Our aim is a volume per atom of 17.125 Å³ for AlGa (P4/mmm), within 0.090 Å³, by choosing the pressure. We find the right setting through rVV10 calculations done with VASP 6.6.1. For this question, results are available only for 0, 2, 4, 6 and 8 GPa.

The first run, at 0 GPa, gives 17.693 Å³. The result is too high. Physics helps with the next choice here: pressure lowers the volume per atom. Following this, we move to 4 GPa, which gives 16.660 Å³. Fitting a straight line to the last two points, we expect the target at roughly 2.2 GPa. The closest available choice, 2 GPa, yields 17.130 Å³. That lies close enough to the target of 17.125 Å³, and the search is complete after three runs.